Calculations with PBE in VASP are used to find the biaxial strain in the (0001) plane at which Ti3CN2 (P-3m1) has a mean nearest-neighbour distance of 2.135 Å. A deviation of up to 0.001 Å is accepted. The available settings are -0.8, 0, +0.8 and +1.6 %, and no others can be run.

The first run, at 0 %, gives 2.128 Å.

So far the result is too low. It is known that stretching a crystal usually moves its atoms apart. This points to +0.8 % as the next setting, which gives 2.135 Å.

This is within the tolerance, and the search ends after two runs.